**Control of the density of VMoN2 (P-3m1) by strain along [0001] under uniaxial stress**

The target is a density of 7.58 g/cm³ ± 0.01 g/cm³ for VMoN2 (P-3m1). The required strain along [0001] under uniaxial stress is found from SevenNet-l3i5 runs in SevenNet. The accessible settings are restricted to 0, +1, +2 and +3 %.

Starting at 0 % gives 7.66 g/cm³.
The result so far is too high. Given that stretching a crystal usually lowers its density, +1 % is run next and yields 7.62 g/cm³.
A straight line through the last two runs reaches the target at about +2.0 %. The nearest available setting, +2 %, gives 7.58 g/cm³.
This satisfies the tolerance, and the search is complete after three runs.